A crystal with a minimum direct gap of 3.4 eV, within 0.1 eV, was searched for among 11 crystals of three elements. To this end, the minimum direct gap was computed with VASP 6.6.1, using TM, for one candidate at a time. The formation energy of each candidate, as known from earlier calculations, is listed in the following table.

| candidate | structure | formation energy (eV/atom) |
|---|---|---|
| LiGaC | half-Heusler | 0.071 |
| NbAgN2 | R-3m | −0.355 |
| LiInO2 | R-3m | −1.856 |
| CaTiO3 | R-3 | −3.209 |
| MgWO4 | P2/c | −2.477 |
| B2AsP | P-4m2 | −0.201 |
| ScIn2N3 | Immm | −0.577 |
| GeSiO3 | cubic perovskite | −1.874 |
| TiSi2C3 | P3m1 | −0.182 |
| Si2Bi2O7 | Fd-3m | −1.999 |
| Li2SiTe3 | Imm2 | −0.515 |

Candidates were selected with the help of earlier results for crystals of three elements, which show that a higher formation energy mostly coincides with a smaller minimum direct gap.

A value of 3.7 eV was obtained for the first candidate, CaTiO3. As the value was too high, Si2Bi2O7 was taken next because of its higher formation energy of −1.999 eV/atom. A value of 3.4 eV was obtained. The target is met by Si2Bi2O7, with a value of 3.4 eV, after two runs.